Selecting a crystal from crystals of three elements by its effective hole mass

I search 11 crystals of three elements for an effective hole mass of 0.9 mₑ, within 0.1 mₑ, calculating each candidate in turn with PBEsol in FLEUR MaX-R8.1. The geometries come from a prior relaxation carried out with r2SCAN.

The band gap of each candidate is known from earlier calculations and is listed below.

```
candidate	band gap (eV)
Al2TeSe4 (I4/m)	1.388
Cd4H5F3 (P-43m)	0.575
HfGaAu (half-Heusler)	0.561
CaMgS2 (P4/mmm)	2.101
LiGaC (half-Heusler)	0.932
LiScO2 (P6_3/mmc)	3.748
Na2AgI3 (P-3m1)	2.309
InAlSb2 (P3m1)	0.304
TaIrGe (half-Heusler)	0.902
YGaO3 (Pnma)	3.961
YTaO4 (Cmmm)	2.719
```

Earlier results for crystals of three elements show that those with a larger band gap mostly have a larger effective hole mass. I use this to choose the next candidate.

1. For HfGaAu, the first candidate, the effective hole mass comes out as 0.7 mₑ.
2. The result is below the target. Next is TaIrGe, with a larger band gap of 0.902 eV, which gives 0.7 mₑ.
3. Below the target. A crystal with a larger band gap comes next, Al2TeSe4 with 1.388 eV, giving 0.9 mₑ.

This crystal meets the target, and I end the search.